Goal: a volume per atom of 13.634 Å³ for Ni2PtRuSi4 (Pm), within 0.020 Å³, by choice of biaxial strain in the (001) plane. The runs are done with PBE in CP2K. Only the settings -0.8, 0, +0.8 and +1.6 % are available for runs.

At 0 %, the first calculation yields 13.467 Å³.

So far the result is too low. We know that stretching a crystal usually gives it more volume. This points to +0.8 % as the next setting, which gives 13.588 Å³.

Still on the same side of the target, we go on to +1.6 %. This gives 13.711 Å³.

The target of 13.634 Å³ falls between the results for +0.8 % and +1.6 %. These are neighbouring settings, and no setting between them is available. Neither result is close enough. The nearest is +0.8 %, with 13.588 Å³, and a straight line between the two results reaches the target at roughly +1.10 %.